Which of 11 crystals that contain silicon has a minimum optical phonon frequency of 200.69 cm⁻¹, within 9.00 cm⁻¹? We calculate the minimum optical phonon frequency with PET-OMat-S+D3(BJ) in UPET, one candidate at a time. The table below lists the volume per atom for each candidate, taken from earlier calculations.

| candidate | volume per atom (Å³) |
|---|---|
| HfPtSi (Pnma) | 15.7 |
| Si7SnC8 (R3m) | 10.9 |
| Si3Ge6Sn5 (R3m) | 26.5 |
| SiC (wurtzite) | 10.3 |
| CaMgSi (Pnma) | 21.8 |
| Si2Ge3Sn (Imm2) | 23.5 |
| MgSiN2 (R3m) | 10.8 |
| Si5CN8 (I-4) | 8.9 |
| CdMoSiO6 (P312) | 11.4 |
| VCoSi (half-Heusler) | 12.9 |
| SiPbC2 (P6_3mc) | 14.0 |

Earlier results for crystals that contain silicon show that those with a larger volume per atom mostly have a lower minimum optical phonon frequency. We use this to guide the choice. First we calculate CdMoSiO6 and obtain 94.67 cm⁻¹. We need a higher result, which points to a smaller volume per atom. Si5CN8, with 8.9 Å³, gives 285.87 cm⁻¹. A linear estimate gives a volume per atom of about 10.0 Å³ for the target. The nearest remaining candidate is SiC (10.3 Å³), which gives 258.86 cm⁻¹. Too high. Next is Si7SnC8, whose volume per atom is larger, at 10.9 Å³. Its result is 79.55 cm⁻¹. That is too low, so the next candidate should have a smaller volume per atom: MgSiN2, with 10.8 Å³. It gives 201.60 cm⁻¹. This lies within the tolerance of the target, so we have found our crystal.